### On the biaxial strain in the (0001) plane required for a given strain normal to the plane in Ta2C (CdI2 type)

Using Quantum ESPRESSO 7.5 and PBEsol, a series of runs was performed on Ta2C (CdI2 type) to locate the biaxial strain in the (0001) plane at which its strain normal to the plane equals 1.40 % within 0.10 %. The available settings are limited to -2.4, -1.2, +1.2 and +2.4 %.

Starting at +2.4 %, the calculation returns -1.33 %.

So far the value is too low. It is known that a crystal that is stretched in a plane usually gets thinner across it. The search therefore continues with +1.2 %, and the result is -0.66 %.

From a linear estimate based on the last two runs, about -2.5 % is expected to give the target. The calculation is therefore run at -2.4 % and returns 1.43 %.

This value meets the target within the tolerance, and the search is therefore complete.